Finding the biaxial strain in its plane at which MoTe2 (single layer) reaches a target film height

Target: a film height of 3.532 Å for MoTe2 (single layer), with a tolerance of 0.004 Å. We vary the biaxial strain in its plane and calculate each case with PET-OMat-S in UPET 0.3.1. The settings we can actually compute are 0, +1.2, +2.4 and +3.6 %, and no others.

We start at 0 % and get 3.615 Å.

The first run used an end of the available range and gave a value above the target. Only settings on one side remain, so +1.2 % is run next. It gives 3.586 Å.

A linear estimate through the last two runs points to about +3.4 %. We run the nearest setting, +3.6 %, and obtain 3.530 Å.

This is close enough to 3.532 Å, within the tolerance. The search ends after three runs.